The search looked for an ionisation energy of 6.21 eV, within 0.20 eV, among 14 films with (001) faces. Each candidate was calculated in turn in GPAW 26.7.0 at the HSE06@PBE level. The crystal structures had been relaxed with PBE before these calculations.

Values of band gap from earlier calculations were available for all candidates and are given below.

\begin{tabular}{lrrr}
\hline
candidate & crystal structure & film & band gap (eV) \\
\hline
SrSnO3(001) & Pnma & 5.8 Å & 3.50 \\
PbSe(001) & rock salt & 12.4 Å & 1.40 \\
GeSnO4(001) & P2\_1/c & 9.9 Å & 2.02 \\
SrO(001) & rock salt & 13.0 Å & 3.81 \\
MoPbO4(001) & I4\_1/a & 12.3 Å & 4.19 \\
Si2Ge(001) & C2/c & 9.7 Å, H-capped & 1.40 \\
Hf5Se2O8(001) & – & 13 Å, Se at the surface & 3.36 \\
SiO2(001) & rutile & 5.4 Å & 6.07 \\
CaZnF4(001) & I4\_1/a & 11.2 Å & 7.30 \\
NaBiO2(001) & C2/c & 7.2 Å & 2.21 \\
Si(001) & diamond & 4.1 Å, H-capped & 3.09 \\
HfO2(001) & Pbca & 10.2 Å & 5.34 \\
PbCO3(001) & Pnma & 4.3 Å & 4.85 \\
BaSiN2(001) & Cmce & 7.7 Å & 2.69 \\
\hline
\end{tabular}

Earlier results for films with (001) faces showed that those with a larger band gap mostly had a higher ionisation energy, and this guided the choice of candidates.

1. MoPbO4(001) was calculated first. Its ionisation energy was 8.10 eV.
2. Since the value exceeded the target, the next candidate was BaSiN2(001), with a smaller band gap of 2.69 eV. Its result was 3.80 eV.
3. A linear estimate from the last two results placed the target near a band gap of 3.53 eV. The closest candidate left was SrSnO3(001), with 3.50 eV, which gave 6.58 eV.
4. Taking a linear estimate through the two latest results, the target corresponded to a band gap of about 3.39 eV. Hf5Se2O8(001) came nearest with 3.36 eV and gave 6.80 eV.
5. The value for Hf5Se2O8(001) ran against the rule of thumb. The band gap was therefore not the only factor. A candidate with a smaller band gap was needed because the result was too high. Si(001), with 3.09 eV, gave 6.17 eV.

As this crystal met the target of 6.21 eV, it was taken as the result of the search.